Out of 15 crystals of three elements we seek one whose longitudinal speed of sound is 4.67 km/s to within 0.20 km/s, computing the longitudinal speed of sound for one candidate at a time with PBEsol in VASP 6.6.1.

The volume per atom of each candidate is known from earlier calculations and is listed in the table below.

| candidate | volume per atom (Å³) |
|---|---|
| ZnGaAu (half-Heusler) | 18.19 |
| ZrNi2Sn (Heusler) | 15.11 |
| LuVHg (I4mm) | 20.38 |
| KHF2 (I4/mcm) | 13.32 |
| Cd3Te2S (P3m1) | 30.92 |
| MgCdO2 (P-4m2) | 13.93 |
| Al4P3N (Pm-3m) | 14.26 |
| CdPbSe2 (R-3m) | 25.25 |
| CsMnF3 (cubic perovskite) | 15.77 |
| Hf3PbB (Pm-3m) | 19.05 |
| Sn2SbCl (P-6m2) | 29.40 |
| NaYF4 (R-3m) | 13.74 |
| GaCu3N (Pm-3m) | 12.05 |
| K2NiO2 (I4/mmm) | 19.39 |
| CdSiO3 (R-3c) | 9.25 |

Earlier results for crystals of three elements show that those with a larger volume per atom mostly have a lower longitudinal speed of sound. This guides the choice of the next candidate. The first run is for Sn2SbCl and gives 3.20 km/s. The value is too low. We move to a smaller volume per atom and take CdPbSe2 (25.25 Å³), which gives 3.49 km/s. The value is too low, so the search turns to a smaller volume per atom: LuVHg, at 20.38 Å³, gives 3.33 km/s. The result for LuVHg moved away from the target, against the rule of thumb, so the volume per atom is not all that counts. The search continues. Because the last result falls short of the target, ZrNi2Sn is taken next for its smaller volume per atom of 15.11 Å³. Its result is 5.12 km/s. From the last two points, a straight line suggests a volume per atom of about 16.43 Å³. Among those left, CsMnF3 is closest at 15.77 Å³. Its result is 4.68 km/s. The result matches the target of 4.67 km/s within the tolerance, and this crystal is the one sought. The search ends after five runs.